To find which of 10 crystals that contain nickel has a density within 0.20 g/cm³ of 7.06 g/cm³, I calculated the candidates in turn with SCAN, using VASP.

These are the candidates, each with its known mean atomic mass:

```
candidate      structure  mean atomic mass (u)
Ni3PdSi3Ge            Pm                  54.9
FeCo2Ni             C2/m                  58.1
NiSi2           fluorite                  38.3
InNiBi      half-Heusler                 127.5
NiS            NiAs type                  45.4
CoNi2RuSi8          Cmmm                  41.8
MnCoNi6             R-3m                  58.3
Co3NiSi8           Pm-3m                  38.3
Al3CoNiRu           P3m1                  49.9
Ni3Sn              Fm-3m                  73.7
```

I chose with one rule in mind: for crystals that contain nickel, earlier results show the mean atomic mass and the density mostly rise together, so a higher mean atomic mass points to a higher density.

I started with NiS, whose density came out at 5.78 g/cm³.

That was too low. I tried MnCoNi6 next, with a mean atomic mass of 58.3 u, which is higher, and found 8.88 g/cm³.

Following a straight line through the last two results, the target lies at a mean atomic mass of about 50.7 u. The nearest crystal left is Al3CoNiRu (49.9 u), and its result was 6.95 g/cm³.

So this one fits, and I did not need to look further.